Choosing one of the crystals of space group R3m that contain carbon by its elastic constant C12

In this part I wanted to find out which of 13 crystals of space group R3m that contain carbon has an elastic constant C12 of 103.98 GPa, within 4.00 GPa. I calculated the elastic constant C12 for one candidate at a time with PET-OMat-S in UPET 0.3.1. From earlier calculations, I already knew the formation energy of each candidate. These values are listed here:

```
candidate,formation energy (eV/atom)
Ga2CS,-0.0501
Si9C,0.1808
HfTi4C2N3,-1.4317
Si2Ge2PbC5,0.4839
HfVSiC,-0.5232
Ge2Sn5C3,0.6350
ZrVSiC,-0.5139
HfVMoC2,-0.4741
HfAlSiC,-0.2720
ZrTaSiC,-0.5869
NbCrSiC,-0.2138
Si6GeC7,-0.1647
Ti2NbMoC4,-0.5764
```

Since earlier results for crystals of space group R3m that contain carbon show that a higher formation energy mostly means a lower elastic constant C12, I used the formation energy to decide where to look next.

For Si9C, the first candidate, I got an elastic constant C12 of 52.22 GPa.

The value was too low. I therefore picked HfVSiC, with a lower formation energy of -0.5232 eV/atom, and got 105.22 GPa.

I took this crystal as the answer, having made two runs.